We asked at which biaxial strain in the (110) plane the density of AlGaCo2 (P4/mmm) reaches 7.32 g/cm³, to within 0.02 g/cm³, and answered this with PBE calculations in GPAW. Only the settings -1, 0, +1 and +2 % are accessible in these calculations.

A first run at +1 % gives 7.41 g/cm³. At this point the value is too high. It is known that stretching a crystal usually lowers its density. Following this, we chose +2 %, which gives 7.31 g/cm³.

With this, the target of 7.32 g/cm³ is met within the tolerance, and the search is finished after two runs. Between the runs, an interpolated estimate for exactly 7.32 g/cm³ is about +1.90 %.